# Which of the crystals that contain silver reaches a target Young's modulus

To identify which of 11 crystals that contain silver has a Young's modulus of 49.6 GPa within 4.0 GPa, we calculate the candidates one at a time with PET-OMAD-S in UPET.

Earlier calculations provide the volume per atom for every candidate, as the following table shows.

| candidate | volume per atom (Å³) |
|---|---|
| Cu2AgSn (Pm) | 15.340 |
| AlGaAg2Se2S2 (P-4) | 22.429 |
| ZrCuAgHgS4 (I-4) | 22.061 |
| Cd2AgAu (Heusler) | 18.145 |
| Nb2Ag (Fmmm) | 17.161 |
| Mg4Ag4SbAs3 (P-43m) | 20.557 |
| Li2Al3AgTe6 (P31m) | 26.103 |
| TiAgPtRu (F-43m) | 14.968 |
| AgPt (P-3m1) | 15.656 |
| K4AlAgSn2 (C2/m) | 34.282 |
| Mg3CuAg4 (C222) | 16.598 |

The choice follows a trend from earlier results for crystals that contain silver: those with a larger volume per atom mostly show a lower Young's modulus.

1. A first calculation for Mg3CuAg4 gives 75.9 GPa.
2. Since the result is too high, the next candidate has a larger volume per atom. For ZrCuAgHgS4 (22.061 Å³), we obtain 38.5 GPa.
3. The last two results place the target at a volume per atom of about 20.440 Å³ on a straight line. Nearest among the remaining crystals is Mg4Ag4SbAs3 (20.557 Å³), which gave 21.1 GPa.
4. Here Mg4Ag4SbAs3 breaks the expected trend, ending further from the target, and volume per atom therefore cannot decide alone. The search continues. Since the result is too low, the next candidate has a smaller volume per atom. For Nb2Ag (17.161 Å³), we obtain 111.3 GPa.
5. A linear estimate from the last two points suggests a volume per atom near 19.484 Å³. The closest remaining candidate is Cd2AgAu, at 18.145 Å³, giving 50.4 GPa.

This crystal meets the requirement, and no further candidates need checking.